### Setting the mean nearest-neighbour distance of Sn4TeS7 (P3m1) through the biaxial strain in the (0001) plane

Here is the question. At which biaxial strain in the (0001) plane does the mean nearest-neighbour distance of Sn4TeS7 (P3m1) reach 2.6226 Å, within 0.0020 Å? We answer it with r2SCAN+D3(BJ) calculations in VASP 6.6.1. The catch is that runs exist for -1.5, 0, +1.5 and +3 % and for nothing in between.

The first run is at 0 %. It gives 2.6073 Å. The value came out too low. What we know is that stretching a crystal usually moves its atoms apart. So +3 % is the sensible next step. It gives 2.6380 Å.

Draw a straight line through the last two runs. It hits the target at about +1.5 %. The nearest setting we can use is +1.5 %, and it gives 2.6225 Å. This meets the target 2.6226 Å within the tolerance. No more runs are needed.